The search covers 11 crystals that contain mercury, looking for one with a bulk modulus of 37.7 GPa, within 2.0 GPa. Each candidate is calculated separately with MACE-MPA-0 in MACE.

Earlier calculations give the mean nearest-neighbour distance of each candidate, as listed below.

\begin{tabular}{lr}
\hline
candidate & mean nearest-neighbour distance (Å) \\
\hline
ZnHg3Se2S2 (Cm) & 2.5147 \\
CdHg2Se2S (Imm2) & 2.6353 \\
CdHgTeS (P-4m2) & 2.6854 \\
HfHgCO (P3m1) & 2.0624 \\
Mg2ZnHgO4 (Amm2) & 2.0119 \\
MgCd2HgS4 (P1) & 2.5237 \\
MgHgO2 (P-4m2) & 2.0724 \\
Zn5HgSe3S3 (P3m1) & 2.4278 \\
Ga2HgPb2O6 (R-3m) & 1.9604 \\
Ba2CdHgO4 (Pmn2\_1) & 2.3737 \\
Sr2HgBi2 (Ibam) & 3.1649 \\
\hline
\end{tabular}

Within crystals that contain mercury, earlier results link a larger mean nearest-neighbour distance to a lower bulk modulus in most cases. That link steers the choice. We begin with Mg2ZnHgO4. Its bulk modulus comes out as 92.2 GPa. The value is above the target, so the next choice is CdHg2Se2S, with a larger mean nearest-neighbour distance of 2.6353 Å, and it gives 41.5 GPa. A linear estimate from the last two results points to a mean nearest-neighbour distance near 2.6820 Å. The closest remaining candidate is CdHgTeS, with 2.6854 Å, and its result is 37.9 GPa. That is close enough to the target to end the search, after three runs, with this crystal.